Search across crystals of space group P-4m2 for a given maximum zone-centre phonon frequency without LO shift

The aim is to find, among 13 crystals of space group P-4m2, one with a maximum zone-centre phonon frequency without LO shift of 659.1 cm⁻¹ within 20.0 cm⁻¹. Candidates are calculated one by one using PET-OMat-S in UPET.

The table below gives the known mean atomic mass of every candidate.

| candidate | mean atomic mass (u) |
|---|---|
| Al2SbAs | 62.66 |
| NbVO4 | 34.64 |
| Li2FeTe2 | 64.98 |
| Ga2SbAs | 84.03 |
| Ca2ScMnBi4 | 127.00 |
| Al3Sb2As | 66.56 |
| Al2SbP | 51.67 |
| In2SbP | 95.59 |
| In2SbAs | 106.58 |
| Zr2HfNbO8 | 48.49 |
| Ga2FeMoGe2 | 72.75 |
| ZrHf4TiSi2O16 | 48.55 |
| Y2MnFePb2 | 117.17 |

In earlier results for crystals of space group P-4m2, crystals whose mean atomic mass is higher mostly have a maximum zone-centre phonon frequency without LO shift that is lower. This trend steers the search.

1. The search starts with Ca2ScMnBi4. Its maximum zone-centre phonon frequency without LO shift comes out at 208.6 cm⁻¹.
2. The last result is short of the target, so the search moves to Ga2FeMoGe2, which has a lower mean atomic mass (72.75 u). It returns 245.2 cm⁻¹.
3. Too low. The next choice is NbVO4, whose mean atomic mass of 34.64 u is lower, and it yields 651.9 cm⁻¹.

As this falls within the tolerance, the search ends with this crystal after three runs.